# Which share of Se replaced by S gives MgSe (zinc blende) the right Young's modulus

Here we're looking for the share of Se replaced by S that gives MgSe (zinc blende) a Young's modulus of 49.1 GPa, within 0.5 GPa. The calculations are done with HSE06 in VASP. Keep in mind that the choices are 0, 25, 50 and 100 %. We can't do a run at any other setting.

First try: 50 %, which gives 51.5 GPa. That's too high, and from one run we can't tell which way to go, so we try 0 %. It gives 47.3 GPa. A linear estimate based on the last two runs says about 21 %. The nearest setting we have is 25 %, giving 49.0 GPa. That lands inside the tolerance around the target of 49.1 GPa, so we stop.